There are 10 crystals that contain selenium to choose from. The target is a maximum zone-centre phonon frequency without LO shift of 150 cm⁻¹, with a tolerance of 10 cm⁻¹. The candidates are calculated one after another with PET-OMAD-S in UPET. The following table gives the mean atomic mass of each candidate, which is already known.

```
candidate      structure  mean atomic mass (u)
Hg3Pb3TeSe2S3       P31m                133.76
SnPb4Te2Se3           Cm                143.96
Ge6SeS5            P-3m1                 56.25
Zn3Be3Se5S          P3m1                 54.17
BeCdTeSe            Pmm2                 82.00
HgPb2SeS2          P-3m1                126.35
Ge3SnSe4              Cm                 81.56
TlBiSe2             R-3m                142.83
Ca2MgSe3           P-3m1                 56.90
Pb5SeS4             Immm                124.32
```

Earlier results for crystals that contain selenium show a trend. Those with a higher mean atomic mass mostly have a lower maximum zone-centre phonon frequency without LO shift. We use this to guide the choice.

For the first run, I chose Ge6SeS5. Its calculated maximum zone-centre phonon frequency without LO shift is 242 cm⁻¹.

This is too high. The next choice is BeCdTeSe, which has a higher mean atomic mass of 82.00 u. Its result is 467 cm⁻¹.

With BeCdTeSe, the search moved in the wrong direction. This goes against the rule of thumb. Other things besides the mean atomic mass must matter. The next step follows. Since the value is too high, the search moves to a higher mean atomic mass. The next candidate is SnPb4Te2Se3, with 143.96 u. It gives 146 cm⁻¹.

The result lies within the tolerance. This crystal is the answer, found after three runs.